Among 16 crystals of space group Cm, which one has a minimum direct gap of 5.117 eV, to within 0.200 eV? Candidates are calculated one after the other with r2SCAN in the unnamed code.

For all candidates, the mean nearest-neighbour distance has already been calculated. The values are collected below.

| candidate | mean nearest-neighbour distance (Å) |
|---|---|
| Y2ScInN4 | 2.3117 |
| Ga2SiGeO7 | 1.7099 |
| AlGaIn2Sb4 | 2.7062 |
| Al2B4Sb2As3P | 2.1762 |
| Si10GeC | 2.2082 |
| YGaIn2N4 | 2.0670 |
| Y2ScAlN4 | 2.1428 |
| Sc3AlGaN5 | 2.1193 |
| SnPI | 2.6969 |
| AlB5As2P4 | 2.0206 |
| Zn3HgSe4 | 2.4796 |
| La3LuO6 | 2.3052 |
| ZrTiPb2O6 | 2.0143 |
| YGa3N4 | 1.9803 |
| Y2SiGeO7 | 1.7785 |
| Ga3In4AsP6 | 2.4361 |

Among crystals of space group Cm, a larger mean nearest-neighbour distance has mostly been found together with a smaller minimum direct gap in earlier results, and the search is directed accordingly.

Starting with La3LuO6, the result obtained is 4.333 eV.

Since the result falls short of the target, the next candidate should have a smaller mean nearest-neighbour distance. Y2ScAlN4, at 2.1428 Å, is selected and yields 1.612 eV.

The calculation for Y2ScAlN4 moves the result away from the target. Since this contradicts the rule of thumb, the mean nearest-neighbour distance cannot be the only relevant factor. The search proceeds with the remaining candidates. Since the result falls short of the target, the next candidate should have a smaller mean nearest-neighbour distance. Y2SiGeO7, at 1.7785 Å, is selected and yields 5.148 eV.

With this result the search is complete after three runs. The crystal matches 5.117 eV within the tolerance.